The task is to find, among 12 sheets that contain sulfur, a crystal with an electron affinity of 6.553 eV within 0.060 eV. We calculate one candidate after another with LDA, using VASP 6.6.1. We first relax all structures with PBE+D3(BJ) and then carry out the calculations on them.

Each candidate's band gap is known from earlier calculations. The values are as follows.

```
candidate	form	band gap (eV)
Sb2S3	3 layers	1.08
ZrS2	2 layers	0.87
HfSn2SeS5	2 layers	0.38
WMoS4	3 layers	0.96
ZrHf3S8	2 layers	0.93
HfSnS4	2 layers	0.15
ZrHf2S6	2 layers	0.93
ZrHfS4	single layer	0.97
As4Se3S3	single layer	0.79
GaS	2 layers	1.95
Hf3TeS5	single layer	0.69
PtSnSe2S2	3 layers	0.31
```

Earlier results show a trend for sheets that contain sulfur. When their band gap is larger, their electron affinity is mostly smaller, so I let this guide the choice.

1. For the first candidate, ZrHf2S6, we obtain 5.558 eV.
2. To raise the result, we look for a crystal with a smaller band gap. PtSnSe2S2, at 0.31 eV, gives 5.196 eV.
3. For PtSnSe2S2, the result departs from the target, which the rule of thumb does not predict. Other factors besides the band gap play a role, so we continue. Since the last value is too low, the next candidate is HfSnS4, with a smaller band gap of 0.15 eV. We obtain 6.520 eV.

That is close enough to 6.553 eV, and the search ends with this crystal.